Here is how I looked for the biaxial strain in the (11-20) plane that brings the volume per atom of AlN (wurtzite) to 10.418 Å³, within 0.020 Å³. All runs used r2SCAN in the unnamed code. Keep in mind that the calculations can only be done at -2.25, -1.5, -0.75 and 0 %.

I started at −2.25 %, which gave 10.096 Å³. With the current value too low, and given that stretching a crystal usually gives it more volume, the sensible next step was −1.5 %. It produced 10.194 Å³. Going by a straight line through the last two points, about +0.21 % should hit the target. The nearest setting, 0 %, gave 10.405 Å³. With that, the target of 10.418 Å³ is met within the tolerance, and the search is done.